Calculations with AM05 in SIESTA are used to find which of 17 crystals that contain phosphorus reaches a density of 7.1 g/cm³, within 0.2 g/cm³. We go through the candidates one by one.

Each candidate comes with a known mean atomic mass, as listed here.

```
candidate	mean atomic mass (u)
AlInP2 (P-4m2)	51
Al2In3P5 (I-4m2)	55
In8SbAsP6 (Cm)	81
GaP (zinc blende)	50
SrPd2P2 (I4/mmm)	72
Na2PNO6 (Pm)	19
Ga2In6SbAsP6 (Cm)	76
GaAu5P (P4/mmm)	155
AlGa5P6 (P3m1)	47
B4PN3 (P-43m)	15
VMnP2 (Pmn2_1)	42
TiTlPSe5 (C2/m)	85
In4PN3 (P-43m)	67
Cd2PCl (R-3m)	73
GaP (wurtzite)	50
NaPF6 (Fm-3m)	21
Bi2P2Te2S (P2/m)	110
```

A trend from earlier results guides the choice. Among crystals that contain phosphorus, those whose mean atomic mass is higher mostly have a density that is higher.

Our first calculation is for AlInP2. The density is 3.6 g/cm³.

Too low. To bring the value up, we move to a higher mean atomic mass. The next candidate is TiTlPSe5 with 85 u, and it gives 4.9 g/cm³.

The last two results define a straight line. It reaches the target at a mean atomic mass of roughly 143 u, so we take GaAu5P, with 155 u. The result is 14.7 g/cm³.

From the last two points, a straight line gives a mean atomic mass of about 101 u for the target. We pick Bi2P2Te2S, whose mean atomic mass of 110 u is nearest, and obtain 7.0 g/cm³.

We are now within the tolerance, so this is the crystal the search was meant to find.